At which biaxial strain in the (001) plane does the volume per atom of Ta2Nb3C2N3 (Amm2) reach 11.01 Å³, within 0.02 Å³? We answer this with PBE calculations in Quantum ESPRESSO. Only the settings -1, 0, +1 and +2 % can be used.

The search begins at 0 %, which gives 11.17 Å³. The last result is too high, and stretching a crystal usually gives it more volume. The next setting is -1 %. It yields 11.01 Å³. This lies within the tolerance. The search stops here, after two runs.